# Exercise: screening crystals of space group R3m for a chosen minimum direct gap

In this exercise I search 14 crystals of space group R3m for a minimum direct gap of 3.52 eV, within 0.10 eV, calculating one candidate at a time with r2SCAN in VASP 6.6.1. Before starting, I list the formation energy of the candidates, which earlier calculations have already provided.

```
candidate    formation energy (eV/atom)
Al2AsP                          -0.6822
AlCdAsSe                        -0.6784
Ge2TeSe                         -0.0911
BiP                              0.0870
Al4Ga3As6N                      -0.4610
AlB4P4N                         -0.6539
Lu2YAlN4                        -1.7747
PbZrO3                          -2.7644
B5As2P3                         -0.3191
CuSbTeSe                        -0.0994
MgHgTe2                         -0.6159
Mg2ZnCd2Te5                     -0.7479
InCdPS                          -0.5738
MgZnCd2Se4                      -0.9362
```

For crystals of space group R3m, a higher formation energy has mostly gone with a smaller minimum direct gap in earlier results, and this guides my choice.

The first candidate is CuSbTeSe, and its minimum direct gap comes out as 0.23 eV. Since the value is too low, I move to PbZrO3, whose formation energy is lower at -2.7644 eV/atom. The result is 3.55 eV. This is the crystal I was looking for, so the search ends after two runs.